Objective: find the biaxial strain in the (001) plane at which the mean nearest-neighbour distance of AlP (zinc blende) reaches 2.3635 Å within 0.0010 Å. Each run is a PET-MAD-S 1.6 calculation in UPET 0.3.1. Runs are available only at the following settings: -1, 0, +1 and +2 %.

At 0 %, the calculated value is 2.3713 Å. The current result is too high. It is known that stretching a crystal usually moves its atoms apart. Accordingly, -1 % is chosen next. Result: 2.3631 Å. This value lies within the tolerance around the target of 2.3635 Å, so the search stops here. Interpolating between the calculated points, 2.3635 Å corresponds to a setting of about -0.95 %.